A minimum direct gap of 2.45 eV, to within 0.10 eV, is sought among 11 crystals that contain magnesium. One candidate at a time is calculated with PBE+rVV10L in VASP. The geometries used here had been relaxed with PBEsol. For each candidate, the mean atomic mass is available in advance, as shown below.

| candidate | structure | mean atomic mass (u) |
|---|---|---|
| KNaMgF4 | I4mm | 23.2 |
| Mg3ZnO4 | R-3m | 25.3 |
| MgCd5Se3S3 | P3m1 | 76.6 |
| MgTiBi2O6 | R-3 | 58.6 |
| Mg2TeS | P3m1 | 52.1 |
| MgTiO3 | R-3 | 24.0 |
| MgGeO3 | R-3 | 29.0 |
| MgZr2O5 | Cmcm | 35.8 |
| Mg2ZnO3 | P-3m1 | 27.0 |
| Mg4TeSe2S | Pm | 51.9 |
| Mg2As2O7 | C2/m | 28.2 |

For crystals that contain magnesium, a smaller minimum direct gap has mostly been found together with a higher mean atomic mass in earlier results, and candidates are chosen on this basis.

1. The first candidate is Mg2As2O7, and its minimum direct gap comes out as 3.38 eV.
2. Since the result is too high, a higher mean atomic mass is required. The candidate MgZr2O5 (35.8 u) gives 4.52 eV.
3. For MgZr2O5, the rule of thumb fails, as the result departs from the target. Other factors besides the mean atomic mass must play a part, and the search proceeds. Since the result is too high, a higher mean atomic mass is required. The candidate MgTiBi2O6 (58.6 u) gives 2.46 eV.

The target, 2.45 eV, is met by this crystal, which is therefore the one sought.